Finding the biaxial strain in the (001) plane that gives ZrTiN2 (P4/mmm) the right Fermi velocity

Calculations with PBEsol in VASP 6.6.1 are used to track down the biaxial strain in the (001) plane at which the Fermi velocity of ZrTiN2 (P4/mmm) comes to 7.228 ×10⁵ m/s, allowing a margin of 0.020 ×10⁵ m/s. The crystal structures used here had previously been brought to equilibrium with PBE. Runs are available at -2.4, -1.2, 0, +1.2 and +2.4 % and at no other settings.

The search begins at 0 %, where the result is 7.103 ×10⁵ m/s.

That is too low, but a single run does not reveal which way to go, so a second run follows at -1.2 %. It gives 7.156 ×10⁵ m/s.

A straight line through the last two runs reaches the target at about -2.8 %. The nearest available setting is -2.4 %, which gives 7.218 ×10⁵ m/s.

That is within the tolerance, so the search ends there, after three runs.